The aim is to find which of 15 crystals that contain tantalum has a minimum direct gap of 3.978 eV, within 0.100 eV. The minimum direct gap is calculated for one candidate at a time, with PBEsol in Quantum ESPRESSO. Each crystal structure had first been relaxed using PBE.

The following table lists the mean atomic mass, which is known for every candidate.

```
candidate,structure,mean atomic mass (u)
Ta2O5,I4/mmm,63
Ba2ScTaO6,P4/mmm,60
TaNO,P2_1/c,70
Ta2O5,Cmmm,63
ScTaO4,P-4m2,48
Ba2TaBiS6,R-3,86
TaNbO5,Pm,51
TaBiO4,P-4m2,76
Na2TaNbO6,R3,42
ScTaSn2O6,Pmm2,56
ScTaO4,P2/c,48
TaAlO4,Cmc2_1,45
Sr2ScTaO6,Pmm2,50
TaVSe5,Pm,90
NaLiTaNbO6,C2,40
```

For crystals that contain tantalum, earlier results link mean atomic mass and minimum direct gap. Those with a higher mean atomic mass mostly have a smaller minimum direct gap. This relation guides the choice.

The search starts with ScTaSn2O6, which gives 2.099 eV.

Since the result is too low, NaLiTaNbO6 is chosen next for its lower mean atomic mass of 40 u. It yields 3.924 eV.

This crystal is therefore the one that was sought.